Finding the biaxial strain in the (001) plane that gives C (diamond) the wanted lattice thermal conductivity at 300 K

We want to know at what biaxial strain in the (001) plane the lattice thermal conductivity at 300 K of C (diamond) comes to 1908.0 W/(m K), give or take 30.0 W/(m K). To find out, we run PET-OMat-S in UPET 0.3.1. Calculations are limited to this set: -1.6, -0.8, 0, +0.8 and +1.6 %.

Our starting point is -0.8 %, with a result of 2356.0 W/(m K). Since the value is too high and one run gives no direction, we try 0 % next, which gives 2202.9 W/(m K). From the last two runs, a linear estimate puts the target at roughly +1.54 %. We run at +1.6 %, as close as we can get, and obtain 1896.4 W/(m K). This is within the tolerance of the target, so the search stops here.